I want to find the strain along [001] under uniaxial stress at which MgO (rock salt) has a minimum direct gap of 4.507 eV, to within 0.010 eV. The runs use PBEsol in GPAW. For reference, the settings that can be run are -1, 0, +1 and +2 %. Values in between cannot be computed directly.

At +1 % the result is 4.551 eV.

The result lies above the target, and the direction is not yet known. A run at 0 % gives 4.620 eV.

The straight line through the two latest points crosses the target at roughly +1.6 %. At +2 %, the nearest setting, the value is 4.481 eV.

Between +1 % and +2 % the result passes the target of 4.507 eV, but neither of these two neighbouring settings lands within the tolerance. The nearest result is 4.481 eV, from +2 %. A straight-line estimate puts the target at about +1.6 %.